Target: a minimum optical phonon frequency of 45.65 cm⁻¹, within 2.00 cm⁻¹, among 10 crystals that contain arsenic. Each candidate is calculated separately with PBEsol in GPAW 26.7.0.

The mean atomic mass of each candidate is already known:

| candidate | mean atomic mass (u) |
|---|---|
| Na3AsSe4 (I-43m) | 57 |
| Al4AsP3 (I-42m) | 34 |
| AlIn2As2P (Imm2) | 73 |
| Al2GaSb2As (Imm2) | 74 |
| MgHgSn2As4 (I-4) | 95 |
| GaAl3As4 (Amm2) | 56 |
| In2AsP (P-4m2) | 84 |
| In4AsP3 (Cm) | 78 |
| CaBe2As2 (P-3m1) | 42 |
| AlGaInAs3 (P3m1) | 73 |

In earlier results for crystals that contain arsenic, mean atomic mass and minimum optical phonon frequency mostly move in opposite directions, with a higher mean atomic mass corresponding to a lower minimum optical phonon frequency. Candidates are chosen accordingly. Run 1: CaBe2As2, minimum optical phonon frequency 84.98 cm⁻¹. The result is too high. AlIn2As2P, with a higher mean atomic mass of 73 u, follows and gives 50.12 cm⁻¹. From the last two results, a linear estimate places the target at a mean atomic mass of about 77 u. The candidate nearest to this is In4AsP3, with a mean atomic mass of 78 u. It gives 44.68 cm⁻¹. This crystal satisfies the tolerance for the target value 45.65 cm⁻¹, which ends the search after three runs.